# The biaxial strain in the (100) plane at which TaP (I4_1md) reaches a target refractive index at 193 nm

The refractive index at 193 nm of TaP (I4_1md) is to be brought to 2.52, within 0.01, by adjusting the biaxial strain in the (100) plane. Each setting is calculated with rMGGAC using VASP 6.6.1. The structures used had previously been relaxed with r2SCAN. Calculations are available only at the following settings: -3, 0, +1.5 and +3 %.

The first setting tried is +3 %, and the value there is 2.37.
The first run was made at a setting at one end of the range, and its value was too low, so only settings on one side remain. The next run therefore uses +1.5 %, which gives 2.45.
A linear estimate based on the last two runs gives about +0.2 %. Taking the nearest available setting, 0 %, the result is 2.49.
The last step went the right way but not far enough, so the next run is at -3 %. It gives 2.52.
This is within the tolerance, and the search ends after four runs.